# Selecting a crystal by volume per atom among crystals of space group Pm that contain tin

This search looks among 12 crystals of space group Pm that contain tin for a volume per atom of 15.0 Å³, within 0.5 Å³, calculating one candidate at a time with PBE in VASP 6.6.1. The table lists the mean atomic mass of each candidate, which is already known.

| candidate | mean atomic mass (u) |
|---|---|
| Zn3Pt3Sn2 | 127.35 |
| Ni3Au3Sn2 | 125.55 |
| NiCu2Ag3Sn2 | 93.35 |
| Cu3Ag2PdSn2 | 93.78 |
| NiAg5Sn2 | 104.43 |
| GeSn2Pb | 129.31 |
| Ni3Cu3Sn2 | 75.52 |
| Ni3Ag3Sn2 | 92.14 |
| Ni2Pd2Si3Sn | 66.65 |
| Si8Ge6SnPb5 | 90.76 |
| Ge2SnN4 | 45.71 |
| Cu3Au2PdSn2 | 116.05 |

Earlier results for crystals of space group Pm that contain tin show that those with a higher mean atomic mass mostly have a larger volume per atom, and this guides the choice.

The first candidate is Zn3Pt3Sn2, with a volume per atom of 19.0 Å³. Since the result is too high, Cu3Au2PdSn2 is chosen for its lower mean atomic mass (116.05 u). It gives 16.7 Å³. Drawing a straight line through the last two results points to a mean atomic mass of about 107.70 u. NiAg5Sn2, with 104.43 u, is nearest among those left and gives 18.3 Å³. With NiAg5Sn2, the result moved away from the target, against expectation from mean atomic mass. Other factors play a part, and the search goes on. Si8Ge6SnPb5 follows, as its mean atomic mass of 90.76 u is lower and the last result was too high. The result is 27.3 Å³. Against the rule of thumb, Si8Ge6SnPb5 lies further from the target, which shows that mean atomic mass alone does not decide. The search continues. Since the result is too high, Ge2SnN4 is chosen for its lower mean atomic mass (45.71 u). It gives 14.0 Å³. Ni2Pd2Si3Sn follows, as its mean atomic mass of 66.65 u is higher and the last result was too low. The result is 15.0 Å³. That value lies within the tolerance, and the search among crystals ends here after six runs.